Goal: find, among 11 crystals that contain indium, a crystal whose volume per atom is within 0.600 Å³ of 20.438 Å³. The volume per atom of each candidate is calculated separately with PBEsol in VASP 6.6.1. The following table gives the known mean atomic mass of every candidate.

```
candidate        structure  mean atomic mass (u)
In2Cu         antifluorite                  97.7
InAuTe2              I-42d                 141.7
In4Ni3Cu3Ag2          P3m1                  86.8
CrInFeCu              P4mm                  71.6
In2AgAu2Pd5             Pm                 126.4
YGaIn2N4              P3m1                  55.5
InCu             CsCl type                  89.2
Al3In3P4N2            P3m1                  48.1
YInTeSe                R3m                 102.6
AlIn4Sb3As2            R3m                 100.1
Na2InAgF6            Fm-3m                  38.3
```

Among crystals that contain indium, a higher mean atomic mass has mostly gone with a larger volume per atom in earlier results, and the search uses this as a guide.

The search begins with In4Ni3Cu3Ag2, which gives 15.071 Å³.

Too low. Next is YInTeSe, whose mean atomic mass is higher at 102.6 u. Result: 29.600 Å³.

Joining the last two results by a straight line gives a mean atomic mass of roughly 92.6 u. Among those left, InCu is nearest at 89.2 u. It yields 16.805 Å³.

From a straight line through the last two points, the target lies at a mean atomic mass of about 93.0 u, so In2Cu, the nearest remaining candidate at 97.7 u, is next and gives 20.468 Å³.

This crystal meets the target of 20.438 Å³, and the search stops here.